### Searching among crystals that contain zinc for a chosen band gap

Among 13 crystals that contain zinc, I looked for one with a band gap of 1.56 eV within 0.09 eV, calculating the band gap with MS2 in VASP 6.6.1 for one candidate at a time. All calculations start from structures that I relaxed previously with PBE. The following table lists the mean atomic mass, already known for every candidate.

| candidate | structure | mean atomic mass (u) |
|---|---|---|
| Sr2ZnPdSi6 | Cm | 51.6 |
| ZnGeO3 | R-3 | 37.2 |
| ZnHgSiS4 | I-4 | 60.3 |
| Zn2GeSnO6 | R3 | 41.8 |
| ZnSe | zinc blende | 72.2 |
| ZnHgSiSe4 | I-4 | 87.1 |
| ZnHgSiTe4 | I-4 | 114.9 |
| ZnCdTe2 | P-4m2 | 108.2 |
| Mg2Zn4SeS5 | P3m1 | 45.8 |
| MgZn5Cd2Te8 | P3m1 | 99.8 |
| ZnRePb2O6 | Fm-3m | 76.2 |
| NbV2Zn | Ama2 | 65.0 |
| Mg2Zn5CdSe8 | R3m | 70.0 |

Earlier results for crystals that contain zinc show that those with a higher mean atomic mass mostly have a smaller band gap. I used this trend to guide the choice of candidates.

My first calculation was for ZnGeO3, giving 2.24 eV. Since the result is above the target, the next candidate was ZnHgSiS4, with a higher mean atomic mass of 60.3 u. This gave 2.04 eV. The value exceeds the target. I therefore chose a candidate with a higher mean atomic mass, namely ZnSe (72.2 u), and obtained 1.53 eV. This crystal is therefore the one I was looking for.